Using PBE in FLEUR, I search for the strain along a shortest lattice vector under uniaxial stress at which the minimum direct gap of WMoSe2S2 (single layer) equals 1.469 eV, within 0.004 eV. For this question, I am limited to 0, +0.8, +1.6 and +3.2 %.

A run at 0 % comes first, and it yields 1.487 eV.
My first run used a setting at the end of the range, and its value came out too high. Only settings on one side remain, so I try +1.6 % next, which gives 1.450 eV.
From the last two runs, a straight line suggests about +0.78 %. I take +0.8 %, the nearest available setting, which gives 1.471 eV.
The result is close enough to the target, so I end the search after three runs.